**Finding the strain along [0001] under uniaxial stress that gives ZrHf3C4 (R-3m) a chosen volume per atom**

PET-OMat-S calculations in UPET are used to find the strain along [0001] under uniaxial stress at which the volume per atom of ZrHf3C4 (R-3m) equals 12.560 Å³ to within 0.008 Å³. Runs are available at -2.25, -1.5, -0.75 and 0 % and at no other settings.

A first calculation at 0 % returns 12.655 Å³. The value obtained so far is too high. Since stretching a crystal usually gives it more volume, the next run uses -0.75 %, which gives 12.606 Å³.

At -1.5 %, the available setting closest to the linear estimate of -1.45 % from the last two runs, the result is 12.555 Å³. This is within the tolerance, so the search is complete.